**Adjusting the strain along [010] under uniaxial stress to obtain a chosen volume per atom for Nb3MoN4 (Pmm2)**

To find the strain along [010] under uniaxial stress at which Nb3MoN4 (Pmm2) has a volume per atom of 10.541 Å³, within 0.010 Å³, a series of PBEsol calculations was run in VASP. Only the settings 0, +1.5, +3 and +4.5 % were available for the runs.

At 0 %, the first calculation gives a value of 10.447 Å³. At this point the result is too low. It is known that stretching a crystal usually gives it more volume. This points the search toward +3 %, where the value is 10.629 Å³. A linear estimate from the last two results places the target near +1.5 %, so the next run is at +1.5 %, the closest available setting. It yields 10.537 Å³. Since this falls within the tolerance, the search is finished.